# Finding the pressure that gives InSb (P4/mmm) a prescribed lattice parameter c

The question to be answered is at which pressure the lattice parameter c of InSb (P4/mmm) reaches 6.11 Å, within 0.01 Å. It is answered by calculations with PET-MAD-S 1.6 in UPET. Calculations can be carried out at the following settings only: 0, 0.5, 1 and 1.5 GPa.

A starting value of 6.14 Å is obtained at 0.5 GPa. It is known that pressure usually shortens the lattice parameters. With the current value too high, the setting is therefore moved to 1 GPa, and 6.11 Å is obtained. The target of 6.11 Å is thus met within the tolerance, and the search is complete after two runs.